Identification of a crystal with a specified mean nearest-neighbour distance among crystals of three elements

Among 11 crystals of three elements, a crystal is sought whose mean nearest-neighbour distance is 2.438 Å, to within 0.040 Å. For this purpose the mean nearest-neighbour distance is calculated candidate by candidate with LDA using Quantum ESPRESSO 7.5. For all candidates the mean atomic mass is known in advance. The values are given in the following table.

```json
[
  {"candidate": "K3ClO", "structure": "Pm-3m", "mean atomic mass (u)": 33.7},
  {"candidate": "Mg2TeS", "structure": "P3m1", "mean atomic mass (u)": 52.1},
  {"candidate": "AgIrO3", "structure": "Fd-3m", "mean atomic mass (u)": 69.6},
  {"candidate": "SrAg2Si2", "structure": "I4/mmm", "mean atomic mass (u)": 71.9},
  {"candidate": "CsLiO", "structure": "P6_3/mmc", "mean atomic mass (u)": 51.9},
  {"candidate": "Cu3AgO2", "structure": "Cmce", "mean atomic mass (u)": 55.1},
  {"candidate": "NiAg5Sn2", "structure": "Pmm2", "mean atomic mass (u)": 104.4},
  {"candidate": "Al6CoPt", "structure": "P-6m2", "mean atomic mass (u)": 52.0},
  {"candidate": "ScPd2Sn", "structure": "Heusler", "mean atomic mass (u)": 94.1},
  {"candidate": "YInAu2", "structure": "Heusler", "mean atomic mass (u)": 149.4},
  {"candidate": "SnPbBi2", "structure": "R3m", "mean atomic mass (u)": 186.0}
]
```

For crystals of three elements, a higher mean atomic mass has mostly been found to go with a larger mean nearest-neighbour distance in earlier results, and the choice of the next candidate is guided accordingly.

The first candidate is Mg2TeS, for which a mean nearest-neighbour distance of 2.507 Å is obtained.

To lower the result, a crystal with a lower mean atomic mass is required, and CsLiO, with 51.9 u, is selected. It gives 2.361 Å.

Since the value falls short of the target, a candidate with a higher mean atomic mass is chosen, namely Al6CoPt (52.0 u). The calculation yields 2.422 Å.

The target of 2.438 Å is met within the tolerance, and the search among the crystals ends here.